For MgBi (WC type), what biaxial strain in the (0001) plane gives a minimum optical phonon frequency of 127.89 cm⁻¹ within 0.90 cm⁻¹? Calculations with LDA, done in SIESTA, will tell us. Keep in mind that the search is limited to the settings -2, -1, 0, +1 and +2 %, because runs can only be carried out at these.

To start, we try 0 %, which gives 117.13 cm⁻¹. The value is below the target. With only one point we cannot yet say in which direction to move, so we try −2 % next and get 109.46 cm⁻¹. Drawing a straight line through the last two results, we expect the target near +2.8 %. We take the closest setting we can, +2 %, and get 127.80 cm⁻¹. This result meets the target within the tolerance, so we stopped the search at this point.